Target: a minimum direct gap of 1.55 eV ± 0.02 eV for GaN (wurtzite), by adjusting the biaxial strain in the (10-10) plane. Calculations: PBEsol, Quantum ESPRESSO. Settings available for runs: -2, -1, 0, +1 and +2 %. Intermediate values are not covered.

The first run, at 0 %, gives 1.89 eV.

The result lies above the target. To find the direction, a second run at +2 % follows, giving 1.55 eV.

That is close enough to the target of 1.55 eV, and no further runs are needed.